Target: a volume per atom of 12.47 Å³ for Zr2HfTiO8 (Cmm2), to within 0.02 Å³, by varying the biaxial strain in the (001) plane. Calculations were done with PET-MAD-S 1.6+D3(BJ) in UPET. We can carry out calculations at 0, +0.8, +1.6 and +2.4 %, and at no other settings.

Starting at 0 %, we obtain 12.06 Å³. The current value is too low. As stretching a crystal usually gives it more volume, +0.8 % is the sensible next step, and it gives 12.20 Å³. The last two points, joined by a straight line, meet the target at about +2.34 %. We used +2.4 %, the nearest setting, which gives 12.47 Å³. Close enough to 12.47 Å³, so the search is complete.